## Which of the crystals that contain tantalum has the wanted transverse speed of sound

We want to find, among 10 crystals that contain tantalum, a crystal whose transverse speed of sound is 2.09 km/s, allowing 0.05 km/s. The transverse speed of sound is calculated for one candidate after another with SevenNet-l3i5 in SevenNet 0.13.0. For every candidate we already have the mean atomic mass, and the table gives it.

\begin{tabular}{lrr}
\hline
candidate & structure & mean atomic mass (u) \\
\hline
Ta3VCN3 & P3m1 & 80.98 \\
LaYTa2O8 & C2 & 59.81 \\
Ta3Al3N8 & Pm & 52.56 \\
TaCuIr2 & P4/mmm & 157.23 \\
TaNb4Mo5 & P4/mmm & 103.23 \\
Ta4VN5 & I4/m & 84.48 \\
Ta2Nb3C5 & C2/m & 70.07 \\
TaWMo2P4 & Pmm2 & 85.07 \\
Ta3V3C2N & P3 & 81.52 \\
Sc2TaNbRu4 & P4/mmm & 96.01 \\
\hline
\end{tabular}

For crystals that contain tantalum, earlier results suggest that where the mean atomic mass is higher, the transverse speed of sound is mostly lower. That points us toward the next candidate.

1. The first candidate is Sc2TaNbRu4, and its transverse speed of sound comes out as 2.28 km/s.
2. The result exceeds the target. Next comes TaNb4Mo5, with a higher mean atomic mass of 103.23 u, and it gives 2.09 km/s.

This crystal satisfies the requirement, and we can stop after two runs.